The aim is to find the share of S replaced by Se that brings the longitudinal speed of sound of LaSO (Cmce) to 4.688 km/s, within 0.020 km/s. We answer this with SevenNet-l3i5 in SevenNet. The available settings are limited to 25, 50, 75 and 100 %.

A first run at 25 % gives a value of 4.830 km/s.

Because the first run already sits at the end of the available range and its result is too high, the search continues on the one remaining side with 50 %, which yields 4.679 km/s.

The result meets the target of 4.688 km/s within the tolerance, so the search stops after two runs.